Which biaxial strain in the (0001) plane gives SnSe2 (CdI2 type) the strain normal to the plane we want

I search for the biaxial strain in the (0001) plane that gives SnSe2 (CdI2 type) a strain normal to the plane of −2.351 %, within 0.300 %. The runs use SevenNet-0+D3(BJ) in SevenNet. I can run the calculations at -3, -1.5, +1.5 and +3 % and at no other settings.

I start at −3 % and get 3.624 %. At this point the result is too high, and a crystal that is stretched in a plane usually gets thinner across it. That points to +1.5 %, and the run there gives −1.669 %. The last step goes the right way but not far enough, so I move on to +3 %. It gives −3.312 %. Although −2.351 % falls between the results for the neighbouring settings +1.5 % and +3 %, neither of them comes within the tolerance, so the search ends without a match. Of the two, +1.5 % comes closest with −1.669 %, and interpolating linearly between them puts the target near +2.1 %.